This report tracks a search among 11 crystals that contain indium for a shear modulus of 39.84 GPa within 3.00 GPa, using MACE-MPA-0 in MACE 0.3.16, one candidate per run. The table lists the volume per atom of each candidate as obtained in earlier calculations.

| candidate | structure | volume per atom (Å³) |
|---|---|---|
| Sc5In2N7 | R-3m | 11.932 |
| InCu3S3 | R-3 | 18.135 |
| In2Ni3Au | P6/mmm | 17.217 |
| AlGa2In2As5 | Cm | 25.905 |
| GaIn3Sb4 | Pmm2 | 34.427 |
| ScIn2N3 | P-3m1 | 12.500 |
| AlGa4In3As8 | R3m | 25.958 |
| La2GaInO6 | R3 | 14.519 |
| Cs2ScInH6 | Fm-3m | 19.222 |
| Al2GaIn9As12 | Cm | 28.111 |
| AlGaInN3 | Cm | 12.593 |

Earlier results for crystals that contain indium show that those with a larger volume per atom mostly have a lower shear modulus. This guides the choice. The first candidate is AlGa2In2As5, with a shear modulus of 25.71 GPa. The result is below the target, so the next candidate has a smaller volume per atom. Cs2ScInH6, at 19.222 Å³, gives 19.34 GPa. The result for Cs2ScInH6 moved away from the target, against the rule of thumb, so volume per atom is not all that counts. The search continues. Since the value is too low, we pick AlGaInN3, whose volume per atom is smaller at 12.593 Å³. The result is 85.51 GPa. A straight line through the last two results puts the target at a volume per atom of about 17.168 Å³. Of the remaining candidates, In2Ni3Au comes nearest (17.217 Å³) and gives 39.53 GPa. The target of 39.84 GPa is met, and the search ends with this crystal.